**The pressure at which TiPd4Ge (P-6m2) reaches a given lattice parameter c**

The task here is to find the pressure at which the lattice parameter c of TiPd4Ge (P-6m2) comes to 5.416 Å, within 0.005 Å. We answer it by calculation with PBEsol in CP2K. We are restricted to the settings 0, 3, 6 and 9 GPa, since these are the only ones for which calculations can be run.

The search starts at 0 GPa, where the calculation gives 5.447 Å. It helps here to recall that pressure usually shortens the lattice parameters. The value obtained so far is too high, so the next run uses 3 GPa, on the side this indicates, and yields 5.414 Å. With this result inside the tolerance, the search is complete. It took two runs.